Al2GaAs2P (P3m1): finding the pressure that gives a chosen minimum direct gap

For Al2GaAs2P (P3m1), the minimum direct gap depends on the pressure. Runs with WC in Elk are used to find where it equals 1.43 eV, within 0.01 eV. The structures used here come from an earlier relaxation with PBEsol. The settings open to calculation are 0, 0.5, 1 and 2 GPa.

We begin at 0 GPa. The result is 1.28 eV.

With the first run at the edge of the range and its value too low, one side of the range is closed. The next run is at 1 GPa. Its value is 1.36 eV.

The last two runs define a straight line. It meets the target at roughly 1.87 GPa, so the next run is at 2 GPa. The value is 1.43 eV.

The tolerance is satisfied. The search therefore ends.

The following table gathers the runs just described. Their order is the order of execution.

| pressure (GPa) | minimum direct gap (eV) |
|---|---|
| 0 | 1.28 |
| 1 | 1.36 |
| 2 | 1.43 |